# A search among crystals that contain zinc for a chosen minimum direct gap

My question here is which of 8 crystals that contain zinc reaches a minimum direct gap of 1.98 eV, with a tolerance of 0.05 eV. I answered it by calculating candidates one after another with optB88-vdW+U in VASP.

The table below gives the volume per atom for each candidate, as obtained in earlier calculations.

```
candidate     structure  volume per atom (Å³)
Zn2Cd2Te2SeS       P3m1                  28.3
Zn2Pb2Te2SeS       P3m1                  33.2
Zn3CdSeS3          P3m1                  21.7
MgZn3SeS3          P3m1                  21.0
Zn3HgSeS3          P3m1                  21.8
Zn3TeS2            P3m1                  22.6
Zn2Be2Te2SeS       P3m1                  22.3
InGaZnO4           Imma                  11.6
```

Earlier results for crystals that contain zinc show that those with a larger volume per atom mostly have a smaller minimum direct gap. I use this to guide the choice of the next candidate.

The first candidate is Zn3CdSeS3, with a minimum direct gap of 1.55 eV. Too low. The next choice is therefore MgZn3SeS3, with a smaller volume per atom of 21.0 Å³. Its result is 1.96 eV. This crystal is the one sought, and two runs were enough to find it.